For Sr2MgCu2Bi2O8 (I4/mmm), the question is what pressure gives a density of 7.038 g/cm³, within 0.020 g/cm³. Runs at different settings were calculated in CP2K with PBE+D3. No settings other than 0, 1.5, 3, 4.5 and 6 GPa can be used in the calculations.

The first run, at 0 GPa, gives 6.796 g/cm³. The current result is too low. From physics it is known that pressure raises the density. Following this, the next run used 1.5 GPa and gave 6.919 g/cm³. A linear estimate from the last two runs gives about 3.0 GPa. The next run is therefore made at 3 GPa, the nearest available setting, and gives 7.028 g/cm³. This is within the tolerance of the target, so the search ends here.